Target: an in-plane stress of 5.3 GPa for Ba2TiSnO6 (Fm-3m), within 0.6 GPa. The setting varied is biaxial strain in the (001) plane, and each run is carried out with rigid-ion Morse in LAMMPS 22 Jul 2025. Calculations can be carried out only at -2.4, -1.2, +1.2 and +2.4 %, so any answer is restricted to these settings.

We start at −2.4 %, which gives −6.6 GPa. Because more stretching needs more tensile stress and the current value is too low, the workflow selects +1.2 % as the next setting. It returns 2.7 GPa.

A linear estimate from the last two results puts the target at roughly +2.2 %, so the next run is at +2.4 %. It gives 5.2 GPa. The result is close enough to 5.3 GPa, and the search stops here after three runs.